A wanted band gap among crystals of space group Cc

Which of 10 crystals of space group Cc has a band gap of 3.49 eV, within 0.10 eV? We calculate the band gap with PBE in GPAW 26.7.0, one candidate at a time. These calculations use structures relaxed earlier with r2SCAN. For every candidate, the mean atomic mass is known in advance:

| candidate | mean atomic mass (u) |
|---|---|
| ZnInSiN3 | 42 |
| SnO2 | 50 |
| LiAsSe2 | 60 |
| AlGaInAs3 | 73 |
| YZnSiN3 | 37 |
| SiGeSnS6 | 46 |
| SnSeS | 77 |
| Si5GeN8 | 23 |
| Si3Ge3N8 | 30 |
| GeO2 | 35 |

Among crystals of space group Cc, earlier results show that a higher mean atomic mass mostly goes with a smaller band gap. This guides the choice. The candidate ZnInSiN3 goes first and gives 1.60 eV. The result falls short of the target. We move to a lower mean atomic mass and pick Si5GeN8 (23 u), which gives 4.33 eV. By a straight line through the last two results, the target lies near a mean atomic mass of 29 u. Closest among those left is Si3Ge3N8 with 30 u, and it gives 3.50 eV. The result matches the target of 3.49 eV within the tolerance. This is the crystal the search looks for.